The task is to find, among 13 crystals of four elements, one with a band gap within 0.2 eV of 1.6 eV. Each candidate requires a separate G0W0@PBE calculation in VASP. All calculations use structures previously relaxed with PBE. For every candidate the mean atomic mass is available in advance:

\begin{tabular}{lr}
\hline
candidate & mean atomic mass (u) \\
\hline
ZnCd2Te2Se (P3m1) & 104 \\
Al4Sb2AsP (P-42m) & 57 \\
Zr4Co4BiSb3 (P-43m) & 98 \\
Sc2AlGaN4 (Cm) & 30 \\
YScAl2O6 (R32) & 28 \\
SiGeSn2O8 (Cmm2) & 39 \\
TiSiN2O (Cc) & 24 \\
SrLi3InTe4 (P-43m) & 82 \\
NbAu3Se2S2 (Cmm2) & 113 \\
Sr2CaMgF8 (I4/mmm) & 33 \\
ScAlInN3 (Cc) & 38 \\
RbScCdN2 (P-4m2) & 54 \\
GaInBN3 (P3m1) & 40 \\
\hline
\end{tabular}

Among crystals of four elements, a higher mean atomic mass has in earlier results mostly gone with a smaller band gap. The choice of candidates follows this rule.

The first candidate is TiSiN2O, with a band gap of 4.2 eV. The result exceeds the target. The next candidate has a higher mean atomic mass: RbScCdN2 (54 u), giving 0.9 eV. A straight line through the last two results puts the target at a mean atomic mass of about 48 u. Of the crystals left, GaInBN3 comes nearest, with 40 u, and gives 1.5 eV. With this result the crystal matches the target of 1.6 eV within the tolerance, and the search stops.